### A survey of crystals that contain hafnium for a prescribed band gap

The search covers 12 crystals that contain hafnium, of which one with a band gap of 1.796 eV, to within 0.200 eV, is required. Each candidate is calculated individually with PBE in GPAW 26.7.0. Prior to these calculations, all structures were relaxed with r2SCAN. For each candidate, the mean atomic mass is already available and is listed below.

| candidate | mean atomic mass (u) |
|---|---|
| HfMo2CN2 (P3m1) | 68.4 |
| HfTiO4 (Pmmm) | 48.4 |
| ZrHfTiO6 (P3m1) | 46.0 |
| Zr2HfSiO8 (Pm) | 43.1 |
| HfNbAlC (P-6m2) | 77.6 |
| HfMoS4 (Cmmm) | 67.1 |
| HfSi2C3 (P3m1) | 45.1 |
| Zr3HfO8 (Pmm2) | 48.3 |
| Zr3HfO8 (Amm2) | 48.3 |
| HfMoN2 (P-6m2) | 75.6 |
| Zr3HfSe8 (Amm2) | 90.3 |
| Sr3HfPb2O9 (Cmmm) | 66.6 |

Among crystals that contain hafnium, a higher mean atomic mass has in earlier results mostly gone together with a smaller band gap. The search draws on this tendency.

1. The search begins with HfNbAlC, whose band gap is calculated to be 0.000 eV.
2. Being too low, this value points to a crystal with a lower mean atomic mass. Sr3HfPb2O9, with 66.6 u, is calculated next and gives 0.772 eV.
3. Drawing a straight line through the two most recent results, the target corresponds to a mean atomic mass of approximately 52.0 u. The closest remaining candidate is HfTiO4, at 48.4 u, which gives 1.928 eV.

The result matches the target of 1.796 eV, so this crystal is the one sought.